Target: a band gap of 4.029 eV, within 0.100 eV. Candidates: 14 crystals of three elements. Method: LAK in VASP 6.6.1, one calculation per candidate. The structures used here had been relaxed beforehand with a different method, PBE.

Already known for all candidates is the mean atomic mass, listed below.

| candidate | mean atomic mass (u) |
|---|---|
| Hf2RuN3 (P-3m1) | 83.3 |
| MgV2O6 (C2/m) | 24.7 |
| Sc3Ga2N5 (I4/mmm) | 34.4 |
| Ga4BiP3 (P-4m2) | 72.6 |
| Ta2MoSi6 (Immm) | 69.6 |
| MgMnF4 (Cmmm) | 25.9 |
| Hf3NbFe8 (P3m1) | 89.6 |
| KIO4 (F-43m) | 38.3 |
| BaHf3O6 (R3m) | 76.9 |
| ZrSnO4 (P-4m2) | 45.7 |
| LaBiO3 (R3c) | 79.2 |
| ScInN2 (R-3m) | 46.9 |
| AlB2N3 (Imm2) | 15.1 |
| CuAg5Bi2 (Pmm2) | 127.6 |

For crystals of three elements, earlier data suggest the mean atomic mass and the band gap mostly move in opposite directions: a higher mean atomic mass usually means a smaller band gap. This steers the search. For the first candidate, CuAg5Bi2, the calculated band gap is 0.000 eV. Since the value falls short, we turn to ScInN2, with a lower mean atomic mass of 46.9 u. The result is 2.514 eV. Too low, so the next pick has a lower mean atomic mass. That is AlB2N3, at 15.1 u, and it comes out at 4.022 eV. This is the crystal we were looking for, found after three runs.